# Finding the biaxial strain in the (001) plane that gives Zr2NiPtSi4 (Cmc2_1) a chosen density

Which biaxial strain in the (001) plane gives Zr2NiPtSi4 (Cmc2_1) a density of 7.09 g/cm³, within 0.01 g/cm³? Calculations with PET-MAD-S 1.6, carried out in UPET, settle this. Runs can be carried out at 0, +0.75, +1.5 and +2.25 %, and at no other setting.

A first run at 0 % gives 7.21 g/cm³. Because stretching a crystal usually lowers its density, the search can respond to a value that is too high in a definite way. It continues with +1.5 %. That run gives 7.09 g/cm³. This meets the target of 7.09 g/cm³ within the tolerance. Two runs were needed in total.